# Young's modulus among crystals that contain aluminium

Given 11 crystals that contain aluminium, we look for one whose Young's modulus equals 85 GPa within 5 GPa, calculating candidates one by one with PET-OMAD-S in UPET 0.3.1.

For each candidate, the formation energy from earlier calculations is:

```
candidate            formation energy (eV/atom)
YAlInN3 (Cm)                             -0.937
ZnAl4Ag2Pd (Amm2)                        -0.223
Sc3Ta3AlGaN2 (Amm2)                      -0.914
AlGaCu (Pmmm)                            -0.007
Al3Ga2InSb6 (P1)                         -0.104
Al2GaSbAs2 (I-4m2)                       -0.263
Al3Pt2 (P-3m1)                           -0.980
AlGa2Bi3 (P-3m1)                          0.133
Ti2AlPt2As (Pmn2_1)                      -0.808
Al3PN2 (P3m1)                            -0.896
Al3GaAu2 (Pn-3m)                         -0.385
```

The choice is guided by a trend seen in earlier results for crystals that contain aluminium: a higher formation energy mostly comes with a lower Young's modulus. A first calculation, for Sc3Ta3AlGaN2, yields a Young's modulus of 185 GPa. This result is too high. A crystal with a higher formation energy is tried next. That is Al2GaSbAs2, with a formation energy of -0.263 eV/atom. It gives 82 GPa. The result meets the target of 85 GPa, so this is the crystal that was looked for.